## Picking a crystal by its maximum zone-centre phonon frequency without LO shift from crystals of space group R-3m

The question is which of 10 crystals of space group R-3m has a maximum zone-centre phonon frequency without LO shift of 149.8 cm⁻¹, to within 20.0 cm⁻¹. To answer it, we calculate the maximum zone-centre phonon frequency without LO shift candidate by candidate, using PET-MAD-S 1.6 in UPET.

The table below lists the mean atomic mass of each candidate, which we already know.

| candidate | mean atomic mass (u) |
|---|---|
| ZrHfC2 | 73.43 |
| CdAu4 | 180.06 |
| BaMgCl2F2 | 45.09 |
| Cu3Pt2 | 116.16 |
| Ti4MoC5 | 34.75 |
| BaSrCl2F2 | 55.64 |
| TaMoSi2 | 83.27 |
| BaCaCl2F2 | 47.72 |
| Ag4AsF | 87.57 |
| Y2Sc5N7 | 35.76 |

Earlier results for crystals of space group R-3m show that those with a higher mean atomic mass mostly have a lower maximum zone-centre phonon frequency without LO shift. We use this to guide our choice. We begin with Ag4AsF, and the result is 309.6 cm⁻¹. Too high. So we look for a higher mean atomic mass and choose Cu3Pt2, at 116.16 u. Its result is 250.7 cm⁻¹. A linear estimate based on the last two results points to a mean atomic mass of about 165.14 u. We pick CdAu4, whose mean atomic mass of 180.06 u is nearest among the remaining crystals, and get 142.9 cm⁻¹. This crystal matches the target of 149.8 cm⁻¹, so we are done after three runs.